In this exercise we look among 9 crystals that contain vanadium for one with a maximum zone-centre phonon frequency without LO shift of 466.3 cm⁻¹, within 10.0 cm⁻¹. The maximum zone-centre phonon frequency without LO shift is calculated for one candidate at a time with PET-OMat-S in UPET 0.3.1. The table below lists the volume per atom of every candidate, taken from earlier calculations.

```
candidate,structure,volume per atom (Å³)
Ti2VSiC4,P3m1,12.118
V4Ni4N,Imm2,11.390
Ti2VN3,I4/mmm,9.360
VRuSi,P-62m,13.674
Hf4VN3,P6_3/mmc,13.604
Li2VO3,Cc,8.808
TaVMo2P4,Pmm2,14.563
V3Cu,Pm-3n,13.005
NbV3C4,Pm-3m,9.715
```

Since earlier results for crystals that contain vanadium show that those with a larger volume per atom mostly have a lower maximum zone-centre phonon frequency without LO shift, we let the volume per atom guide our choice. As a first candidate we take Ti2VSiC4, which gives 764.4 cm⁻¹. Since we are above the target, the next candidate should have a larger volume per atom. We choose TaVMo2P4, whose volume per atom is 14.563 Å³, and get 413.2 cm⁻¹. A straight line through the last two results puts the target at a volume per atom of about 14.193 Å³. Nearest remaining: VRuSi (13.674 Å³), which gives 472.4 cm⁻¹. This is the crystal we wanted, found after three runs.